**Searching among crystals of space group I-4 for a target elastic constant C33**

This part of the report searches 10 crystals of space group I-4 for one with an elastic constant C33 of 13 GPa, within 1 GPa, and the elastic constant C33 of each candidate is calculated in turn with PBE in CP2K 2026.2. From earlier calculations, the formation energy is available for every candidate, as shown in the following table.

| candidate | formation energy (eV/atom) |
|---|---|
| CsLiTeO4 | -1.2535 |
| ScPS4 | -0.8096 |
| AlAsO4 | -1.8536 |
| ZnHgSiTe4 | -0.1955 |
| InPS4 | -0.3852 |
| SiGeS4 | -0.4833 |
| BPO4 | -2.2178 |
| GaInHgTe4 | -0.4179 |
| ZnGaInTe4 | -0.3970 |
| GaPO4 | -2.0558 |

For crystals of space group I-4, earlier results indicate that a higher formation energy usually goes together with a lower elastic constant C33. This helped in deciding which candidate to try.

I started with AlAsO4, and its elastic constant C33 comes out as 49 GPa.

The value is above the target, so the search moves to a candidate with a higher formation energy. This is CsLiTeO4, whose formation energy is -1.2535 eV/atom, and it gives 36 GPa.

As this is too high, a crystal with a higher formation energy was needed, so ScPS4 (formation energy of -0.8096 eV/atom) came next and gave 13 GPa.

Since this result lies within the tolerance, this crystal is the one being looked for, and the search was complete after three runs.